Selection of a crystal by effective hole mass from crystals that contain tellurium

Among 10 crystals that contain tellurium, a crystal with an effective hole mass of 0.38 mₑ, within 0.01 mₑ, was sought. Candidates were calculated one after another with WC in FLEUR MaX-R8.1. Structural relaxation had been carried out earlier with a different method, PBE.

The minimum direct gap of each candidate was known from earlier calculations and is listed in the table below.

| candidate | minimum direct gap (eV) |
|---|---|
| ZnPbTeSe (P3m1) | 0.85 |
| ZnCdTe2 (P3m1) | 0.50 |
| In2CdTe2Se2 (C2) | 0.62 |
| LaAgTeS (P2_1/c) | 0.65 |
| LaAgTeSe (P2_1/c) | 0.61 |
| LiYTe2 (R3m) | 2.01 |
| Ge2PbTe3 (P-3m1) | 0.54 |
| ZnBeTeSe (P3m1) | 1.18 |
| YBiTeO2 (I4mm) | 1.29 |
| ZnPbTeSe (R3m) | 0.84 |

Since earlier results for crystals that contain tellurium had mostly paired a larger minimum direct gap with a larger effective hole mass, this relation was used to pick the next candidate.

The first candidate, Ge2PbTe3, gave an effective hole mass of 0.08 mₑ. Since the value was below the target, the search moved to a larger minimum direct gap with ZnBeTeSe, at 1.18 eV, which gave 0.31 mₑ. A linear estimate from the last two results placed the target near a minimum direct gap of 1.37 eV. The closest remaining candidate was YBiTeO2, at 1.29 eV, which gave 0.37 mₑ. With this result, the crystal that had been sought was found after three runs.